From 15 crystals that contain silicon, a crystal is to be identified whose effective electron mass is 0.631 mₑ, within 0.020 mₑ. The effective electron mass is obtained one candidate at a time from revTPSS calculations in VASP.

The table below lists the band gap of each candidate, as obtained in earlier calculations.

```
candidate	structure	band gap (eV)
Th2SiGeO8	I-4m2	4.6
Hf2SiGeO8	I-4m2	4.9
Nb4Co4SiGe3	P-43m	1.1
Si3CO8	C2/m	3.1
Hf2SiGeO8	Imm2	2.4
Hf2SiSnO8	I-4m2	3.4
Si3SnO8	C2/m	3.4
Nb2Co2SiGe	P-4m2	1.0
SiP2O7	P6_3/m	6.2
TiSi3O8	P2/m	1.2
SnSiO4	I4_1/a	2.2
HfSi2GeO8	Pmmm	1.8
Mg4Si2GeSnN8	P1	2.7
Mg4HfSi2SnN8	P1	2.5
SnSiO4	Pmmm	1.7
```

The choice is guided by earlier results for crystals that contain silicon: where the band gap is larger, the effective electron mass is mostly larger as well.

The search begins with Nb4Co4SiGe3. Its effective electron mass is calculated to be 0.246 mₑ. As the value falls short of the target, the next candidate should have a larger band gap. This is Hf2SiSnO8, at 3.4 eV, which gives 0.525 mₑ. The last two results suggest, by a linear estimate, a band gap of about 4.3 eV. Th2SiGeO8 is closest among those left, at 4.6 eV. It yields 0.644 mₑ. The result matches the target of 0.631 mₑ within the tolerance, so this crystal is the one looked for, found after three runs.